# The mean nearest-neighbour distance of crystals of space group P-6m2: picking a crystal that meets a target

We are looking for a mean nearest-neighbour distance of 2.15 Å, within 0.04 Å, among 14 crystals of space group P-6m2. The mean nearest-neighbour distance is calculated for one crystal at a time, with optB88-vdW in VASP 6.6.1.

To guide the choice, we use the mean atomic mass, which is known for all candidates:

```
candidate  mean atomic mass (u)
NbCrN2                       43
ZrNb3N4                      53
Li6GaCu                      22
Al2B2PN3                     19
BN                           12
Fe2CoPt                      91
TaNbN2                       75
Ca2TeSe                      72
HfNbN2                       75
TaSnS4                       71
AlN                          20
GaN                          42
NbVN2                        43
AlBN2                        16
```

Among crystals of space group P-6m2, a higher mean atomic mass has mostly gone with a larger mean nearest-neighbour distance in earlier results, which tells us where to look.

As a first try we take Fe2CoPt. The calculated mean nearest-neighbour distance is 2.52 Å.

That's above the target. Next is TaSnS4, whose mean atomic mass is lower at 71 u, and it gives 2.56 Å.

The result for TaSnS4 moved away from the target, against the rule of thumb. So the mean atomic mass is not all that counts here. Since the result exceeds the target, the next candidate has a lower mean atomic mass. This is NbCrN2 (43 u), which gives 2.12 Å.

The result is close enough, so the search can stop here with this crystal.